## Finding the biaxial strain in the (0001) plane that gives AlGa2As2P (P3m1) the wanted minimum direct gap

Here the target is a minimum direct gap of 0.68 eV for AlGa2As2P (P3m1), within 0.01 eV, and the quantity we vary is the biaxial strain in the (0001) plane. Calculations are done with LDA in GPAW. We did not relax the structures again, since they had already been relaxed with PBE. Keep in mind that calculations are available only at -1, -0.5, 0, +0.5 and +1 %, so the answer has to be one of these settings.

We start at +1 % and obtain 0.52 eV. A value that is too low at an extreme setting leaves only one direction open. Accordingly, +0.5 % was examined next, and it gave 0.59 eV.

The linear estimate through the last two runs is about -0.14 %. At 0 %, the nearest setting available, the result is 0.63 eV. Fitting a straight line to the last two results suggests -0.62 %. Rounding to the nearest available setting, we run -0.5 % and get 0.68 eV. This meets the target of 0.68 eV within the tolerance, so no further runs are needed.